**Finding the biaxial strain in the (010) plane that gives Zr2Br5Cl3 (P1) its target minimum direct gap**

At which biaxial strain in the (010) plane does the minimum direct gap of Zr2Br5Cl3 (P1) come to 4.67 eV, within 0.01 eV? We answer this with GLLB-SC runs in GPAW. Before these calculations, another method, PBE+D3(BJ), relaxes the crystal structures. The only settings we can calculate are -2.4, -1.2, 0, +1.2 and +2.4 %.

We begin with 0 %, which yields 4.77 eV. The result lies above the target. To find out which way to go, we run at -1.2 % and get 4.71 eV. A straight line through the last two runs reaches the target at about -2.0 %. The nearest available setting is -2.4 %, and it gives 4.67 eV. Target reached: -2.4 % gives 4.67 eV. Total: three runs.

Here are the runs from this entry, in the order they ran.

```
strain (%)  minimum direct gap (eV)
0                              4.77
-1.2                           4.71
-2.4                           4.67
```